Search over biaxial strain in the (001) plane for the effective electron mass of HfSi2SnO8 (Pm)

HfSi2SnO8 (Pm): the biaxial strain in the (001) plane that gives an effective electron mass of 0.486 mₑ within 0.005 mₑ is sought. Each run uses r2SCAN in VASP. Before this step, each structure was relaxed with PBEsol. The available settings are 0, +1, +2 and +3 %, and no others can be run.

First run at +3 % gives 0.425 mₑ. Too low on the first run, which already used an extreme setting. The search can only continue on the opposite side. +1 % gives 0.488 mₑ. That meets the target of 0.486 mₑ within tolerance. Search closed after two runs.